## Finding the biaxial strain in the (001) plane at which W3MoTe2S6 (Pm) reaches a wanted mean nearest-neighbour distance

Using VASP with PBE+D3(BJ), we search for the biaxial strain in the (001) plane at which the mean nearest-neighbour distance of W3MoTe2S6 (Pm) equals 2.4570 Å, allowing 0.0006 Å. Runs can be performed at -0.75, 0, +0.75 and +1.5 %, but not at any intermediate setting.

Starting at 0 %, we obtain 2.4526 Å. The result so far is too low. Since stretching a crystal usually moves its atoms apart, we move to +0.75 %, which gives 2.4567 Å. This matches the target of 2.4570 Å within the tolerance, so the search ends.